### TaMo3As4 (P-6m2): adjusting strain along [0001] under uniaxial stress to reach a set mean nearest-neighbour distance

Runs with PET-MAD-S 1.6 in UPET 0.3.1 search for the strain along [0001] under uniaxial stress that brings the mean nearest-neighbour distance of TaMo3As4 (P-6m2) to 2.5613 Å, within 0.0010 Å. The available settings are -1, 0, +1 and +2 %, and nothing in between can be run.

Starting at 0 % yields 2.5681 Å.

So far the result is too high, and stretching a crystal usually moves its atoms apart. That points to −1 %, which gives 2.5615 Å.

Close enough to 2.5613 Å. The search stops after two runs.